Aim: find the biaxial strain in the (10-10) plane at which ZnCd2Hg3Te6 (P3m1) has a volume per atom of 36.0 Å³, within 0.1 Å³. The runs use PET-OMat-S in UPET. For reference, the available settings are 0, +1.2, +2.4 and +3.6 %, and no others.

First run at +2.4 %: 36.5 Å³.

Current result too high. Physically, stretching a crystal usually gives it more volume. That points towards 0 %, which returns 35.5 Å³.

On a straight line through the last two results, the target would lie at about +1.2 %. The nearest setting to hand is +1.2 %. It gives 36.0 Å³.

That meets the target: +1.2 %, with 36.0 Å³, after three runs in all.